# Finding the pressure that gives GaRu (CsCl type) a desired Drude plasma energy

The question addressed here is at which pressure the Drude plasma energy of GaRu (CsCl type) reaches 7.548 eV, within 0.007 eV, and it is answered by PBEsol calculations in the unnamed code. Calculations are available only at 0, 1.5, 3, 4.5 and 6 GPa, so the answer can be given only in terms of these settings.

A first calculation at 1.5 GPa gives a value of 7.571 eV. Since the result is too high and the direction of change is not yet known, a second run is carried out at 0 GPa, which yields 7.534 eV. At this point the search stops without success. The results for 0 GPa and 1.5 GPa enclose the target of 7.548 eV, yet these neighbouring settings both miss the tolerance. Of the two, 0 GPa comes closest with 7.534 eV, and a linear estimate between them puts the target at approximately 0.6 GPa.